A chosen mean nearest-neighbour distance for RbSn2AsBr2 (P-6m2), reached by varying the shear strain between [1-100] and [11-20]

The aim is to find the shear strain between [1-100] and [11-20] at which RbSn2AsBr2 (P-6m2) has a mean nearest-neighbour distance of 3.1124 Å, to within 0.0006 Å. The runs use PET-OMAD-S in UPET. Keep in mind that runs are restricted to 0, +0.75, +1.5 and +2.25 %.

We start at +0.75 % and get 3.1075 Å. The value is below the target. To see which way the setting acts, we try +2.25 % and get 3.1006 Å. Going by a straight line through the last two results, the target should be near -0.32 %. At 0 %, the nearest setting, we get 3.1122 Å. Good enough. The search is finished.

Below is a summary of the runs, in the sequence they were carried out.

| strain (%) | mean nearest-neighbour distance (Å) |
|---|---|
| 0.75 | 3.1075 |
| 2.25 | 3.1006 |
| 0 | 3.1122 |